### Target formation energy among crystals that contain magnesium

Task: find which of 10 crystals that contain magnesium has a formation energy of -1.069 eV/atom within 0.070 eV/atom, calculating the formation energy with PBEsol in VASP for one candidate at a time.

The mean atomic mass, already known, is listed for each candidate:

| candidate | structure | mean atomic mass (u) |
|---|---|---|
| Mg3ZnGe4Te12 | Pm | 98.00 |
| Mg2ZnSnO4 | I4mm | 37.09 |
| Mg3CdSe4 | Cm | 62.65 |
| Cs2Mg5Sn3 | I4/mmm | 74.35 |
| MgMnO3 | I4/mcm | 25.45 |
| Mg4Ag3AuSb4 | P-43m | 92.07 |
| CsRbMgSe2 | P-4m2 | 80.12 |
| MgS | P6_3mc | 28.18 |
| MgRu2 | cubic Laves | 75.48 |
| Mg3ZnSe4 | Cm | 56.77 |

In earlier results for crystals that contain magnesium, mean atomic masses and formation energies mostly rise together, a higher mean atomic mass going with a higher formation energy. This guides the choice.

For Mg3ZnGe4Te12, tried first, the formation energy comes out at -0.204 eV/atom. The result is too high. Cs2Mg5Sn3, with the lower mean atomic mass of 74.35 u, follows and gives -0.261 eV/atom. Above the target, so a lower mean atomic mass is needed: Mg2ZnSnO4, at 37.09 u, gives -1.922 eV/atom. A straight line through the last two results puts the target at a mean atomic mass of about 56.22 u. Nearest among those left is Mg3ZnSe4 (56.77 u), which gives -1.068 eV/atom. So this crystal is the one sought.